# Search among crystals of space group I-4m2 for a specified value of the minimum direct gap

Calculations with HSE06 in VASP are used to find, among 13 crystals of space group I-4m2, a crystal whose minimum direct gap equals 1.33 eV to within 0.10 eV. Only one candidate is calculated at a time. All calculations were performed on structures previously relaxed with PBEsol.

The table below summarizes the mean atomic mass of each candidate, which does not need to be calculated.

```
candidate  mean atomic mass (u)
Be5SeS4                    25.2
Hg5SeS4                   121.0
Mg5TeS4                    37.7
Ga2InAs3                   79.8
MgZn2O3                    33.8
SiGe                       50.4
BeHg2SeS2                  92.2
GaIn2AsP2                  72.7
Hf2TiSiO8                  46.7
GaIn2P3                    65.4
Al3SbP2                    44.1
Cd2HgSe3                  110.4
RbMg2AsSe                  57.6
```

For crystals of space group I-4m2, a higher mean atomic mass has been found in earlier results to go mostly with a smaller minimum direct gap, and the selection was guided accordingly.

The calculation for BeHg2SeS2, chosen as the first candidate, gives 1.06 eV.

Since the value is too low, the search moves to a lower mean atomic mass. For Ga2InAs3, with 79.8 u, 0.90 eV is obtained.

The rule of thumb is not followed by Ga2InAs3, whose result moved away from the target. Factors other than the mean atomic mass therefore play a role, and the search is continued. A crystal with a lower mean atomic mass is required because the result lies below the target. GaIn2AsP2, with a mean atomic mass of 72.7 u, is calculated next and gives 1.28 eV.

This crystal is thus the one sought, and no further candidates were calculated. In total, three runs were made.